This search looked for a crystal among 9 crystals that contain ruthenium whose density of states near the Fermi level was 0.493 states/eV per atom to within 0.030 states/eV per atom. Each candidate was calculated separately with PBE in GPAW. The candidates and their known mean atomic mass were as follows.

```
candidate          mean atomic mass (u)
Co3RuSi4 (R3)                     48.78
LaScRu2O6 (R3)                    48.20
TaCu2Ru (P4/mmm)                 102.28
Ba2TiRuO6 (C2/m)                  51.96
AgIrRu2 (Pmmm)                   125.56
IrRuSi4 (P4/mmm)                  67.61
Al2NiRu (Pmn2_1)                  53.43
Co5Ru3 (Pmm2)                     74.73
NbNiRuSi2 (I-4m2)                 61.77
```

Earlier results for crystals that contain ruthenium showed that those with a higher mean atomic mass mostly had a higher density of states near the Fermi level. This guided the choice of candidates.

The search began with Al2NiRu, whose density of states near the Fermi level came out as 0.601 states/eV per atom. The result was above the target, so the next candidate had a lower mean atomic mass. This was LaScRu2O6 (48.20 u), which gave 0.477 states/eV per atom. With a result within the tolerance around the target of 0.493 states/eV per atom, this crystal was taken as the match after two runs.